Finding the share of Mg replaced by Ca that gives Mg4CdO5 (Immm) a chosen lattice parameter b

Calculations with PBEsol, run in Quantum ESPRESSO 7.5, can tell us at which share of Mg replaced by Ca the lattice parameter b of Mg4CdO5 (Immm) comes to 4.666 Å, within a tolerance of 0.020 Å. It helps to keep in mind that the calculations cover just 0, 25, 50, 75 and 100 %, and nothing beyond these settings.

A first calculation at 25 % yields 4.511 Å. That is too low, and a single run does not show which way to move, so a second run is made at 50 %. It gives 4.587 Å.

The last two points, joined by a straight line, suggest about 76 %. So the next run is at 75 %, the nearest setting, with a result of 4.679 Å. This is close enough to the target of 4.666 Å, so the search stops after three runs.